Screening bromine-doped crystals for a target change in volume per atom

The workflow calculates the change in volume per atom of 11 bromine-doped crystals, one at a time. It stops when a result lies within 0.200 % of 1.768 %. The calculations use PBEsol in the unnamed code.

Each candidate has a distance to the site's neighbours from earlier calculations. These values are collected in the following table.

```
candidate,crystal structure,defect,mean distance to neighbours (Å)
BaTe,CsCl type,"Br-doped, cell of 32 atoms",3.654
CrIn2TeO8,Cmmm,"Br-doped, cell of 24 atoms",2.322
Cd5Te2SeS2,R3m,"Br-doped, cell of 30 atoms",2.886
Mg2Hg2TeSe3,R3m,"Br-doped, cell of 32 atoms",2.913
K2PtCl4,P4/mmm,"Br-doped, cell of 28 atoms",2.421
Sn3Te2Se,P-3m1,"Br-doped, cell of 24 atoms",3.129
Ag5PS4Cl2,Amm2,"Br-doped, cell of 36 atoms",2.677
Cd4Te3S,Pmm2,"Br-doped, cell of 32 atoms",2.908
Nb3Se4,P6_3/m,"Br-doped, cell of 42 atoms",2.746
AlWO4,C2/m,"Br-doped, cell of 36 atoms",2.350
ZnHgS2,P6_3mc,"Br-doped, cell of 32 atoms",2.792
```

The choice of candidates is guided by earlier results for bromine-doped crystals. In these, the change in volume per atom is mostly smaller when the distance to the site's neighbours is larger. Candidate one is Br-doped AlWO4. It yields 5.044 %. The value is too high. Br-doped Mg2Hg2TeSe3 is calculated next, because its distance to the site's neighbours of 2.913 Å is larger. The result is 1.692 %. The sought crystal has been found. No further candidates are checked.